**Screening indium-doped crystals for a set substitution energy**

Among 11 indium-doped crystals, we search for one with a substitution energy of 6.162 eV, within 0.100 eV, calculating each candidate in turn with PBE in the unnamed plane-wave code.

The table below shows the change in volume per atom of every candidate, taken from earlier calculations.

| candidate | crystal structure | defect | change in volume (%) |
|---|---|---|---|
| CdHgTeSe | P3m1 | In-doped, cell of 36 atoms | 0.8 |
| CaHgGeSe3 | P-6 | In-doped, cell of 36 atoms | -0.7 |
| Si2Ge | Cm | In-doped, cell of 24 atoms | 2.6 |
| VAl3 | I4/mmm | In-doped, cell of 36 atoms | 1.5 |
| Y3Ti3Al2C2 | P4mm | In-doped, cell of 30 atoms | 0.5 |
| Pt3IrSi4 | Pm | In-doped, cell of 32 atoms | 1.9 |
| Mg2SiGeO6 | R3 | In-doped, cell of 40 atoms | 4.4 |
| LuRu2Si2 | I4/mmm | In-doped, cell of 25 atoms | 2.9 |
| Sn4As3 | R-3m | In-doped, cell of 28 atoms | -0.5 |
| ScTaPb2O6 | Amm2 | In-doped, cell of 30 atoms | -0.1 |
| LaIrGe3 | I4mm | In-doped, cell of 25 atoms | 1.6 |

Earlier results for indium-doped crystals show that those with a larger change in volume per atom mostly have a higher substitution energy as well. This trend guides the choice of candidates.

In-doped CdHgTeSe goes first, with a substitution energy of 0.216 eV. That is too low, so we pick a crystal with a larger change in volume per atom: In-doped Mg2SiGeO6, with 4.4 %. It gives 6.172 eV. With that, the search finds its crystal and ends.